Looking for a minimum direct gap of 2.96 eV within 0.10 eV among 10 crystals that contain lead, calculating one candidate at a time with HSE03 in VASP. Before these calculations, all structures had been relaxed with r2SCAN. Known mean atomic mass values for the candidates:

| candidate | structure | mean atomic mass (u) |
|---|---|---|
| Sc2PbB2S7 | R32 | 45 |
| Pb3Te2S | I4/mmm | 151 |
| Sc2PbB2O7 | R32 | 36 |
| ZrSnPb2O6 | P4mm | 72 |
| Ti2SnPbO6 | P4/mmm | 52 |
| PbTe | rock salt | 167 |
| TlPbI3 | Cmcm | 158 |
| ZnPbTeS | R3m | 108 |
| SrTi2PbO6 | P4/mmm | 49 |
| CdPbTe2 | R3m | 144 |

Earlier results for crystals that contain lead show that those with a higher mean atomic mass mostly have a smaller minimum direct gap, which helps pick the next candidate.

ZnPbTeS goes first and gives 1.79 eV.

That falls short. Trying a lower mean atomic mass with Ti2SnPbO6 (52 u) gives 2.08 eV.

Below target. Next is Sc2PbB2O7, with a lower mean atomic mass (36 u). Result: 5.40 eV.

Linear estimate: a mean atomic mass of about 48 u. The nearest remaining candidate is SrTi2PbO6 at 49 u, which gives 3.05 eV.

This one fits 2.96 eV within the tolerance, so the search ends here after four runs.